We look for the biaxial strain in the (100) plane at which Sb2Te3 (Pnma) has a volume per atom of 32.422 Å³. A result within 0.050 Å³ of this counts as a match. All runs use PET-OMat-S+D3(BJ) in UPET 0.3.1. It helps to know from the start that runs are possible only at 0, +1, +2 and +3 % and at no setting in between.

To start, we run the calculation at 0 %. It gives 31.802 Å³.

At this point the result is too low. Here a basic fact helps us: stretching a crystal usually gives it more volume. Following it, we choose +2 % for the next run and obtain 32.442 Å³.

Because this is within the tolerance, the search is finished after two runs.

An interpolation between the runs places exactly 32.422 Å³ at roughly +1.94 %.